Worked example: tuning the lattice parameter a of CaSn3Se4 (Pm-3m) through the share of Se replaced by S

The task in this exercise is to find the share of Se replaced by S that brings the lattice parameter a of CaSn3Se4 (Pm-3m) to 5.916 Å, to within 0.010 Å, using PBEsol as implemented in the unnamed plane-wave code. Calculations are available only at the following settings: 0, 25, 50, 75 and 100 %.

The first run, at 100 %, gives 5.722 Å.
Since the opening run sat at an end of the available settings and fell short of the target, the search can move in one direction only. The next candidate is 75 %, which yields 5.780 Å.
The linear estimate from the last two runs is about 16 %. Taking the nearest setting, 25 %, we find 5.887 Å.
A straight line through the last two runs reaches the target at about 11 %. The nearest available setting is 0 %, which gives 5.938 Å.
No setting meets the target of 5.916 Å. Its value falls between the results for 0 % and 25 %, which are neighbours, but both miss it. Of the two, 0 % comes closest at 5.938 Å, and linear interpolation places the target at about 11 %.